This search looks for the biaxial strain in the (001) plane that gives W (bcc) a density of 18.752 g/cm³, with a tolerance of 0.070 g/cm³. All runs use PET-MAD-S 1.6 in UPET. The available settings are limited to -3, -1.5, 0, +1.5 and +3 %.

A first calculation at 0 % yields 19.155 g/cm³.

It is known that stretching a crystal usually lowers its density. The value so far being too high, +3 % was chosen next and gave 18.448 g/cm³.

A linear estimate from the last two results puts the target near +1.7 %. The closest setting is +1.5 %, which gives 18.793 g/cm³.

This meets the target of 18.752 g/cm³ within the tolerance, and the search stops after three runs.